Screening crystals that contain copper for a target Fermi velocity

The task is to find, among 12 crystals that contain copper, a crystal whose Fermi velocity is 4.00 ×10⁵ m/s within 0.40 ×10⁵ m/s. We use LAK in VASP 6.6.1 and calculate one candidate after the other. The atomic positions and cell shapes were relaxed with r2SCAN first. For every candidate, the mean atomic mass is known in advance. Here are the values:

```
candidate     structure  mean atomic mass (u)
ZrCu          CsCl type                 77.39
CuAu             P4/mmm                130.26
CuPdSnBi           P3m1                124.41
Cu2AuSn         Heusler                110.69
CuF              I4/mmm                 41.27
AlCoCu     half-Heusler                 49.82
CuAuSnBi           P3m1                147.05
TiAlCu2          P4/mmm                 50.49
AlCuAgPt           Pmmm                 98.37
CuPtMo2            Pmm2                112.63
TiCuO2              R3m                 35.85
ZnCu          CsCl type                 64.46
```

Earlier results tell us something useful here: among crystals that contain copper, the Fermi velocity is mostly higher when the mean atomic mass is higher. The choice of candidates follows this trend.

Starting with CuPdSnBi, we get a Fermi velocity of 9.95 ×10⁵ m/s. That is too high, so the next candidate should have a lower mean atomic mass: ZnCu, with 64.46 u. It gives 13.96 ×10⁵ m/s. This goes against the rule of thumb: ZnCu takes us further from the target. Clearly the mean atomic mass is not the only factor, and the search goes on. We need a lower result, which points to a lower mean atomic mass. TiCuO2, with 35.85 u, gives 3.02 ×10⁵ m/s. A straight line through the last two results puts the target at a mean atomic mass of about 38.41 u. Of the remaining candidates, CuF (41.27 u) comes nearest, and it gives 1.97 ×10⁵ m/s. Unexpectedly, CuF lands further from the target than before. The mean atomic mass alone does not decide the result. We keep searching. We need a higher result, which points to a higher mean atomic mass. TiAlCu2, with 50.49 u, gives 6.05 ×10⁵ m/s. Fitting a straight line through the last two results, the target lies near a mean atomic mass of 45.86 u. So we try AlCoCu, with a mean atomic mass of 49.82 u, and obtain 3.81 ×10⁵ m/s. That is close enough to the target of 4.00 ×10⁵ m/s, so the search ends with this crystal after six runs.